Search for the biaxial strain in the (001) plane that brings the maximum atomic spin moment of MnFeCo2Ni2Pt2 (P4/mmm) to 3.35 μB, within 0.01 μB, using PBE calculations in VASP. Only -1.2, 0, +1.2 and +2.4 % can be run, and nothing else is available.

First run at 0 %: 3.32 μB. Since the value is too low and one run cannot show the trend, a run at −1.2 % follows. It gives 3.29 μB. From a linear estimate the target lies at about +1.2 %. The run at +1.2 %, as near as is available, gives 3.35 μB. This is close enough to 3.35 μB, so the search ends here, after three runs.